The aim is to find the pressure at which B3AsPN (Cm) has a lattice parameter c of 5.3908 Å, to within 0.0030 Å. Each run uses MACE-MPA-0 in MACE. Calculations are available only at 0, 2.5, 5 and 10 GPa.

At 5 GPa, the starting point, the result is 5.4190 Å. The value so far is too high. Since pressure usually shortens the lattice parameters, the next setting is 10 GPa. It gives 5.3892 Å. The search ends here, after two runs. The result is within the tolerance. For exactly 5.3908 Å, interpolation between the runs suggests a setting of about 9.73 GPa.